## Matching a target band gap within crystals of three elements

The question is which of 10 crystals of three elements reaches a band gap of 1.2 eV within 0.2 eV. Each candidate gets its own G0W0@HSE06 calculation in VASP. The geometries come from an earlier relaxation with HSE06.

The mean atomic mass is already known for every candidate and is listed below.

```
candidate         structure  mean atomic mass (u)
Li2SnF6                P321                  27.4
AlInAs2                P3m1                  72.9
Sc2GaN3                C2/c                  33.6
SiC2N4                Pn-3m                  15.4
NaNbO3     cubic perovskite                  32.8
InAlN2                 P3m1                  42.5
Sc2AlN3                C2/c                  26.5
AlCuSe2               I-42d                  62.1
LaNbS4                 C2/c                  60.0
Sc2InN3                C2/c                  41.1
```

Among crystals of three elements, a higher mean atomic mass has mostly gone with a smaller band gap in earlier results, so I let that guide which candidate to try.

Starting with InAlN2, I obtain a band gap of 2.5 eV.

Too high, so I move to a higher mean atomic mass and pick LaNbS4 (60.0 u). The result is 1.3 eV.

This is the crystal I was looking for.